### Tuning the lattice parameter a of PtW3 (Pm-3n) through the share of W replaced by Ta

This part of the report searches for the share of W replaced by Ta that gives PtW3 (Pm-3n) a lattice parameter a of 5.1943 Å, within 0.0080 Å, based on calculations with EAM in LAMMPS. Only the settings 0, 16.7, 66.7, 83.3 and 100 % were available for the runs.

At 16.7 %, the first calculation gives 5.1179 Å.

This is too low, and one run alone does not show which way to go, so a second run was made at 0 %, which gives 5.0981 Å.

A linear estimate from the last two runs puts the target near 81 %, so I chose the nearest available setting, 83.3 %, where the result is 5.2200 Å.

Drawing a straight line through the last two results, the target would be reached at about 66 %. The closest setting available is 66.7 %, and it gives 5.1898 Å.

Since this result lies within the tolerance, the search was complete after four runs.